# Shear modulus of Si (diamond) as a function of share of Si replaced by C

Target: a shear modulus of 270 GPa within 20 GPa for Si (diamond). Variable: share of Si replaced by C. Calculations: revPBE, ABINIT. Given: calculations can be carried out at 0, 62.5, 75 and 100 % and at no intermediate or further setting.

First result, at 0 %, is 62 GPa. Since the first run already sat at an end of the range and came out too low, every remaining candidate lies on one side of it. Next: 75 %. Result: 258 GPa. The target is 270 GPa, and this result is within the tolerance. Total: two runs.